**Searching crystals of space group P-3m1 that contain titanium for a wanted Fermi velocity**

We have 11 crystals of space group P-3m1 that contain titanium. We want one with a Fermi velocity of 2.3 ×10⁵ m/s, give or take 0.1 ×10⁵ m/s. Each candidate is calculated separately with PBE in GPAW 26.7.0. We start from what earlier calculations give us. That is the mean nearest-neighbour distance of every candidate, listed below.

```
candidate  mean nearest-neighbour distance (Å)
TiMoSe2                                   2.59
TiWSe2                                    2.59
TiCrS2                                    2.44
TiWN2                                     2.16
Ti2Mo                                     2.70
TiTa2                                     2.84
TiAl2                                     2.84
TiSn                                      2.77
HfTiN2                                    2.22
TiMoN2                                    2.15
CaLa2Ti                                   3.32
```

Among crystals of space group P-3m1 that contain titanium, earlier results link the two properties. A larger mean nearest-neighbour distance mostly comes with a lower Fermi velocity. That guides the next choice. First up is TiMoN2, which gives 3.6 ×10⁵ m/s. That is too high. So we want a crystal whose mean nearest-neighbour distance is larger. We take TiAl2, with a mean nearest-neighbour distance of 2.84 Å. It gives 3.7 ×10⁵ m/s. The rule of thumb fails for TiAl2. Its result is further from the target. The mean nearest-neighbour distance is only part of the picture. With the value too high, CaLa2Ti is chosen next for its larger mean nearest-neighbour distance of 3.32 Å. The calculation returns 2.3 ×10⁵ m/s. That result falls inside the tolerance. The search ends here with this crystal, after three runs.